The question is at which biaxial strain in the (001) plane the Fermi velocity of NbWMo (Fmm2) reaches 7.99 ×10⁵ m/s, within 0.02 ×10⁵ m/s. Calculations with optB88-vdW in SIESTA 5.4.2 answer it. Geometries come from a separate, earlier relaxation with PBEsol. Calculations are available only at 0, +1.2, +2.4 and +3.6 %, so the answer must be chosen from these settings.

The search begins at 0 % with a value of 8.11 ×10⁵ m/s. A value above the target at the extreme first setting leaves only the settings on one side. Of these, +2.4 % comes next and yields 7.85 ×10⁵ m/s. From a linear estimate based on the last two runs, the target should lie near +1.1 %. The run at +1.2 %, the nearest available setting, gives 8.00 ×10⁵ m/s. This agrees with the target of 7.99 ×10⁵ m/s within the tolerance, so the search ends after three runs.